Among 13 crystals that contain copper, we want one whose density comes to 7.997 g/cm³, within 0.300 g/cm³. The calculations use PBE in VASP, one candidate at a time.

We already have the mean atomic mass for all candidates, as listed here:

| candidate | mean atomic mass (u) |
|---|---|
| Al2Cu (P4/mmm) | 39.17 |
| CoNiCuPt (Pmmm) | 94.06 |
| TiCu (C2/m) | 55.71 |
| AlInCu (half-Heusler) | 68.45 |
| CuPdSn2 (P-3m1) | 101.85 |
| ScCu2 (I4_1/amd) | 57.35 |
| GdGa2Cu (Cmmm) | 90.06 |
| Mn2CoCuGe2 (P-6m2) | 62.94 |
| In6CoCu2Au3 (P2/m) | 122.15 |
| NiCuAg4Sb2 (Pmm2) | 99.65 |
| AlCuPt (P3m1) | 95.20 |
| Al8Cu2PtIr (P422) | 60.85 |
| Li3Cu3AsN (Pmmm) | 37.55 |

Here is a helpful pattern from earlier results: among crystals that contain copper, the mean atomic mass and the density mostly rise together. So we let the mean atomic mass guide our choice. Our first candidate, ScCu2, gives 6.152 g/cm³. We are below the target, which points to a higher mean atomic mass. The next candidate is AlInCu, with a mean atomic mass of 68.45 u, and it gives 6.022 g/cm³. AlInCu moved us away from the target, which the rule of thumb did not predict. This shows that the mean atomic mass is only part of the story. We continue the search. We are below the target, which points to a higher mean atomic mass. The next candidate is GdGa2Cu, with a mean atomic mass of 90.06 u, and it gives 7.816 g/cm³. This crystal meets the target of 7.997 g/cm³, so no more candidates need to be checked. In total the search took three runs.